Which of 13 crystals of four elements has a formation energy of -0.464 eV/atom, within 0.090 eV/atom? We calculate the formation energy for one candidate at a time with PBE in VASP 6.6.1.

For each candidate the mean nearest-neighbour distance is already known from previous calculations, as shown below.

```
candidate            mean nearest-neighbour distance (Å)
YNb2V4Sn6 (C222)                                   2.853
AlIn3Sb2P2 (Pmm2)                                  2.588
Cs2LuTa2O8 (P4/mmm)                                2.296
ZnCd2Te2S (P3m1)                                   2.662
CsSnPbBr5 (Fmmm)                                   3.011
TiVCo2Si2 (Pmc2_1)                                 2.359
LuGaAg2O4 (P1)                                     2.074
BaNi2AsP (Cmmm)                                    2.495
ZnPb2Se2S (Cm)                                     2.568
RbK3Pd6Te8 (C2)                                    2.910
LiHfFeO4 (I-4m2)                                   2.039
BaCaTi2O6 (Imm2)                                   2.016
Li2LuInI6 (Fm-3m)                                  3.287
```

For crystals of four elements, earlier results link a larger mean nearest-neighbour distance to a higher formation energy in most cases. The choice of candidates follows this rule. We start with LiHfFeO4 and obtain a formation energy of -2.395 eV/atom. We need a higher value and therefore a larger mean nearest-neighbour distance. The next candidate, YNb2V4Sn6 (2.853 Å), yields -0.243 eV/atom. A straight line through the last two results puts the target at a mean nearest-neighbour distance of about 2.769 Å. Of those left, ZnCd2Te2S comes nearest (2.662 Å), and it gives -0.424 eV/atom. This is the crystal the search was looking for.